# Pressure required for a target change in volume per atom of KLaHf2O6 (Fm-3m)

Target: a change in volume per atom of -4.36 % for KLaHf2O6 (Fm-3m), within 0.20 %, set by pressure. Runs use r2SCAN in VASP 6.6.1. The accessible settings are limited to 3, 6, 9 and 12 GPa.

The search begins at 12 GPa, giving -5.56 %. The first run used an extreme setting and gave a value that is too low, which leaves settings on one side only. The next is 6 GPa, giving -2.98 %. By a straight line through the last two results, the target lies at about 9.2 GPa. Run at the nearest setting, 9 GPa: -4.32 %. The target -4.36 % is met within the tolerance, which ends the search after three runs.